The question is which of 11 crystals of space group Cm has a longitudinal speed of sound of 7.54 km/s, to within 0.10 km/s. The longitudinal speed of sound is calculated for one candidate at a time with MACE-MPA-0 in MACE. Values of mean nearest-neighbour distance already calculated for the candidates:

\begin{tabular}{lr}
\hline
candidate & mean nearest-neighbour distance (Å) \\
\hline
Ni3Au2Sb2 & 2.59 \\
ZrTaNbN3 & 2.21 \\
AlGaInN3 & 1.96 \\
MgZn4CdO6 & 2.01 \\
TaVCN & 2.14 \\
AlGa3InAs4N & 2.31 \\
Si4GeSn2PbO16 & 1.85 \\
CdCoSe2 & 2.45 \\
VMoGe3As & 2.66 \\
Si6GeSn2C3 & 2.07 \\
TaV2N3 & 2.06 \\
\hline
\end{tabular}

For crystals of space group Cm, earlier data show a lower longitudinal speed of sound mostly accompanying a larger mean nearest-neighbour distance. That trend informs which candidate comes next.

Starting with CdCoSe2: 2.91 km/s. Since that is too low, Si4GeSn2PbO16 is run next for its smaller mean nearest-neighbour distance (1.85 Å). It gives 7.51 km/s. That matches the target of 7.54 km/s. Search closed after two runs.